Which of these 12 crystals of three elements has an effective electron mass of 0.447 mₑ, within 0.030 mₑ? We'll check them one by one, using PBE in GPAW.

Each candidate has a known minimum direct gap from earlier calculations. They are listed below.

| candidate | structure | minimum direct gap (eV) |
|---|---|---|
| Al2InAs3 | P3m1 | 0.65 |
| Cs3HBr2 | P-6m2 | 3.04 |
| ZnTl2Br4 | P2_1 | 3.53 |
| MgSiN2 | Pna2_1 | 4.39 |
| ZnCd3S4 | P-43m | 1.21 |
| HfWO5 | Pmn2_1 | 0.94 |
| KLiBr2 | P4/mmm | 3.36 |
| Na3BrO | Pm-3m | 1.89 |
| Hf3Ge3N8 | Pm | 1.26 |
| Al6P5N | C222 | 1.21 |
| ZrGe2N4 | R3m | 0.76 |
| InP3O9 | Cc | 4.42 |

In crystals of three elements, earlier results link the two. A larger minimum direct gap mostly means a larger effective electron mass. We let that steer the choice.

1. Let's begin with InP3O9. We get 0.628 mₑ.
2. Too high. So next we want a smaller minimum direct gap. That's KLiBr2, at 3.36 eV. It gives 0.420 mₑ.

Good. This is the crystal we wanted.